At which shear strain between [110] and [001] does the band gap of Li2S (antifluorite) reach 3.35 eV, within 0.01 eV? Calculations with PBE in FLEUR answer this. The geometries come from an earlier relaxation with PBEsol. Results can be obtained at 0, +1.5, +3 and +4.5 % only.

The search starts at 0 %. The result is 3.38 eV. At the extreme setting of the first run, the value is too high. This leaves settings on one side only. The search moves to +1.5 %. It gives 3.35 eV. The result is close enough to the target. No further runs are needed.